**Strain along [0001] under uniaxial stress as a control on the band gap of BaLiBi (P-62m)**

For BaLiBi (P-62m), we search for the strain along [0001] under uniaxial stress that yields a band gap of 0.455 eV within 0.010 eV, running PBEsol calculations in FLEUR MaX-R8.1. The crystal structures rest on a relaxation with PBE, carried out before the present calculations. Runs are available at -1, 0, +1 and +2 % and at no other settings.

The search starts at 0 %, where the result is 0.487 eV. The first value is too high, but the way down is not yet clear. A run at +1 % gives 0.533 eV. The linear estimate from the last two runs points to about -0.7 %. We run the nearest available setting, -1 %, and obtain 0.434 eV. Between the adjacent settings -1 % and 0 %, the result passes through 0.455 eV, but neither setting comes within the tolerance. Of the two, -1 % lies closer, giving 0.434 eV. Interpolating linearly, the target corresponds to roughly -0.6 %.